This entry records a search for the biaxial strain in the (110) plane at which NaCl (rock salt) has a maximum zone-centre phonon frequency without LO shift of 152 cm⁻¹, to within 1 cm⁻¹. All runs use PBE in VASP. The accessible settings are limited to -1.2, 0, +1.2 and +2.4 %, and the answer is therefore confined to these values.

The first run, at +1.2 %, gave 156 cm⁻¹. As the value is too high and the direction is not yet known, a second point was calculated at -1.2 %. The result was 174 cm⁻¹.

The last step went in the wrong direction. The next run was made on the other side, at +2.4 %, and gave 152 cm⁻¹. This result falls within the accepted tolerance around the target of 152 cm⁻¹. No further setting was tested.